The share of As replaced by P at which the lattice parameter c of TaAs (I4_1md) reaches 11.3239 Å, within 0.0100 Å, is sought by calculations with PBEsol in VASP 6.6.1. No settings other than 0, 25, 50, 75 and 100 % can be used for runs.

At 25 %, a value of 11.5064 Å is obtained in the first run. The value exceeds the target. Since the direction is not known from a single run, a second run is made at 50 %, giving 11.4236 Å. A straight-line estimate through the last two points gives about 80 %. The nearest available setting is 75 %, and it yields 11.3511 Å. The change was in the right direction but too small. A further step to 100 % is made and gives 11.2922 Å. Neither 75 % nor 100 % gives a result within the tolerance, although the target of 11.3239 Å lies between them and no setting exists between the two. The best of them is 75 %, at 11.3511 Å. A straight line between their results meets 11.3239 Å at about 87 %.